# Setting the volume per atom of Ge4Se7S (C2) by biaxial strain in the (010) plane

This search uses PBE in the unnamed plane-wave code to find out at which biaxial strain in the (010) plane the volume per atom of Ge4Se7S (C2) comes to 29.785 Å³, within 0.030 Å³. The available settings are limited to 0, +0.5, +1 and +1.5 %.

We start at 0 %, which gives 29.136 Å³.

The current value is too low. It is known that stretching a crystal usually gives it more volume, so +1 % is the sensible next setting. It gives 29.573 Å³.

A linear estimate from the last two runs points to about +1.49 %. The closest setting we can use is +1.5 %, and it gives 29.792 Å³.

Close enough to 29.785 Å³, so no further runs are needed.

Below is a summary of all runs, in the same order in which they were carried out.

| strain (%) | volume per atom (Å³) |
|---|---|
| 0 | 29.136 |
| 1 | 29.573 |
| 1.5 | 29.792 |